Required biaxial strain in the (0001) plane for a target strain normal to the plane in NbMoN2 (P-3m1)

The strain normal to the plane of NbMoN2 (P-3m1) depends on the biaxial strain in the (0001) plane. Target: -1.8 %, tolerance 0.2 %. Each run is a PBEsol calculation in Quantum ESPRESSO. We can run at -3, -1.5, +1.5 and +3 % and at no other setting.

The first run is at -1.5 %. It gives 1.1 %. Current result: too high. From physics, a crystal that is stretched in a plane usually gets thinner across it. So the search moves to +3 %. Result: -1.9 %. The result is close enough to -1.8 %. The search ends here, after two runs.